### A search among point defects in crystals that contain indium for a wanted value of defect formation energy

The question is which of 12 point defects in crystals that contain indium has a defect formation energy of 3.83 eV, within 0.10 eV. The defect formation energy was calculated for one candidate at a time, with PBE in VASP. For each candidate, the outward shift of the neighbours from earlier calculations is as follows.

| candidate | crystal structure | defect | mean outward shift of neighbours (Å) |
|---|---|---|---|
| Al4GaInN6 | Cm | N vacancy (site 5 of 6), cell of 35 atoms | −0.066 |
| InNi2SbO6 | R3 | Sb vacancy, cell of 39 atoms | 0.234 |
| InAu2BiSb2 | R3m | Sb vacancy (10-fold site), cell of 23 atoms | −0.123 |
| AlGa2InO6 | Cm | O vacancy (next to 2 Al), cell of 29 atoms | 0.082 |
| YInN2 | P4/mmm | In-on-Y antisite, cell of 32 atoms | −0.012 |
| AlIn2As3 | I-4m2 | As vacancy (next to 2 Al and 2 In), cell of 29 atoms | −0.058 |
| Al3InO6 | R3 | O vacancy (4-fold site), cell of 39 atoms | −0.050 |
| In2SiGeO7 | Cm | O vacancy (site 2 of 5), cell of 32 atoms | −0.166 |
| GaIn3P4 | P-4m2 | Ga vacancy, +1.6% biaxial strain in the (001) plane, cell of 31 atoms | −0.027 |
| ScInN2 | R-3m | In vacancy, cell of 27 atoms | 0.135 |
| AlInO3 | R3c | In-on-Al antisite, cell of 40 atoms | 0.163 |
| Sc6AlInN8 | Pmmm | N vacancy (next to 2 Al and 4 Sc), cell of 31 atoms | 0.086 |

Earlier results for point defects in crystals that contain indium show that those with a larger outward shift of the neighbours mostly also have a higher defect formation energy, and this is used to guide the choice of candidates.

The calculation for the As vacancy in AlIn2As3, the first candidate, gives 2.96 eV. Too low, so the In-on-Y antisite in YInN2 was next, as its outward shift of the neighbours of −0.012 Å is larger. The result was 3.86 eV. This is the crystal in question, and the search ends after two runs.